Screening crystals that contain cobalt for a given degree of spin polarisation near the Fermi level

Here we search 11 crystals that contain cobalt for a degree of spin polarisation near the Fermi level of 70.7 %, allowing 3.0 %. The calculations use HSE06 in the unnamed plane-wave code and treat one candidate at a time. The table below lists the mean atomic mass of each candidate, which is already known.

| candidate | structure | mean atomic mass (u) |
|---|---|---|
| CoNiPd4Sn2 | Pmmm | 98 |
| CoPt3 | Cu3Au type | 161 |
| CoNiSe2 | R-3m | 69 |
| MnCoAuGe | F-43m | 96 |
| CrCo2Ge | Heusler | 61 |
| CaCo2O6 | P-31m | 28 |
| Co3Pt | Cu3Au type | 93 |
| CoSi | CsCl type | 44 |
| FeCo2Pb | Heusler | 95 |
| MnCoRhGe | F-43m | 72 |
| MnAlCo2 | Heusler | 50 |

For crystals that contain cobalt, earlier results suggest a simple trend: the mean atomic mass and the degree of spin polarisation near the Fermi level tend to move in opposite directions, so a higher mean atomic mass mostly means a lower degree of spin polarisation near the Fermi level. We let this trend guide the search.

We start the search with MnAlCo2 and obtain 40.5 %. This is too low, so we turn to a crystal with a lower mean atomic mass: CaCo2O6, whose mean atomic mass is 28 u. It gives 100.0 %. From a linear estimate based on the last two runs, the target should lie at a mean atomic mass near 39 u. The closest candidate left is CoSi, with 44 u. Its result is 48.6 %. At this point the search has found no crystal that fits. The wanted mean atomic mass should lie between 28 u and 44 u, as the results and the guiding rule indicate, and no candidate left to try lies in that range. Across three runs, the closest value was 48.6 %, for CoSi.